Which of 13 crystals of space group P-3m1 has a minimum direct gap of 2.940 eV, within 0.100 eV? We calculate the minimum direct gap with LDA in GPAW, one candidate at a time.

First, the mean nearest-neighbour distance of every candidate. Earlier calculations give these values:

| candidate | mean nearest-neighbour distance (Å) |
|---|---|
| MgAl2C2 | 2.08 |
| Ba2SnS3 | 3.03 |
| Y2InN3 | 2.36 |
| Ca3Sb2 | 3.11 |
| BaMg2As2 | 2.79 |
| Mg2ZnO3 | 2.08 |
| CdPb2Se3 | 2.90 |
| Cs2PtC2 | 2.18 |
| GaInSe2 | 2.53 |
| ZnCd2I6 | 2.89 |
| CaCd2P2 | 2.64 |
| Zn2Al2S5 | 2.39 |
| Sc2Zn2S5 | 2.46 |

To choose, we use what earlier results show for crystals of space group P-3m1. Those with a larger mean nearest-neighbour distance mostly have a smaller minimum direct gap.

First candidate: Y2InN3. Its minimum direct gap is 1.891 eV. That is too low. So next we pick a crystal with a smaller mean nearest-neighbour distance: MgAl2C2, at 2.08 Å. It gives 3.003 eV. The search is over after two runs: this crystal is the one we were looking for.